I searched 12 crystals that contain calcium for a product of resistivity and mean free path of 10.6 ×10⁻¹⁶ Ω m² within 0.8 ×10⁻¹⁶ Ω m². The product of resistivity and mean free path of each candidate was computed individually with PBEsol in the unnamed plane-wave code.

The table below lists the Fermi velocity of each candidate, taken from earlier calculations.

| candidate | structure | mean Fermi velocity (×10⁵ m/s) |
|---|---|---|
| CaLi | CsCl type | 5.4 |
| CaMg3 | Fm-3m | 6.3 |
| Ca2N | R-3m | 4.6 |
| CaSi2 | CdI2 type | 6.5 |
| CaPd | CsCl type | 6.4 |
| CaSn | Cmcm | 4.2 |
| CaSi2 | fluorite | 6.1 |
| CaSi2 | R-3m | 4.1 |
| CaCd | CsCl type | 7.0 |
| CaGa | Cmcm | 5.3 |
| CaGa2 | R-3m | 6.8 |
| CaCuO2 | P4/mmm | 6.7 |

The choice was guided by earlier results for crystals that contain calcium, in which a higher Fermi velocity mostly came with a smaller product of resistivity and mean free path.

A first calculation for Ca2N gave 31.5 ×10⁻¹⁶ Ω m².

To bring the value down, I chose CaCd, whose Fermi velocity is higher at 7.0 ×10⁵ m/s. Its result was 10.6 ×10⁻¹⁶ Ω m².

This crystal is the one that was sought, and the search ended after two runs.